Finding the biaxial strain in the (001) plane at which Ga3AlN4 (Cm) reaches a target volume per atom

The exercise asked at which biaxial strain in the (001) plane the volume per atom of Ga3AlN4 (Cm) reached 11.8 Å³, within 0.1 Å³. Calculations with PBE in VASP 6.6.1 were used to answer it. The available settings were -1, 0, +1 and +2 %, and no calculations were made between or beyond them.

A first run was made at 0 %. It gave 11.5 Å³.

The result so far was too low. Since stretching a crystal usually gives it more volume, the next run used +2 %, which gave 11.8 Å³.

This fell within the tolerance, so the search was complete after two runs.